Calculations with PBEsol in the unnamed code were used to find the biaxial strain in the (010) plane at which the volume per atom of TiAl6Ru3 (Amm2) came to 14.367 Å³, to within 0.030 Å³. Runs were available for -1, 0, +1 and +2 %, and only for these.

The run at 0 % came first and yielded 14.003 Å³.
It is known that stretching a crystal usually gives it more volume. With the value too low, +1 % was chosen next and gave 14.189 Å³.
From the last two runs, a linear estimate placed the target near +2.0 %. Since +2 % was the closest available setting, it was used, giving 14.373 Å³.
Since this met the target within the tolerance, the search was complete after three runs.